At which biaxial strain in the (0001) plane would the minimum direct gap of Ge3N4 (P31c) come to 2.68 eV, within 0.05 eV? We answered this with LDA runs in CP2K. The geometries used here came from an earlier relaxation with r2SCAN. The available runs covered -2, -1, 0, +1 and +2 % and no other settings.

A first run at 0 % gave 2.44 eV. As the value was too low and the direction unclear, we made a second run at +2 %. The result was 1.92 eV. Following a straight line through the previous two runs to about −0.9 %, we ran at the nearest setting, −1 %, and obtained 2.67 eV. This was within the tolerance, and the search ended after three runs.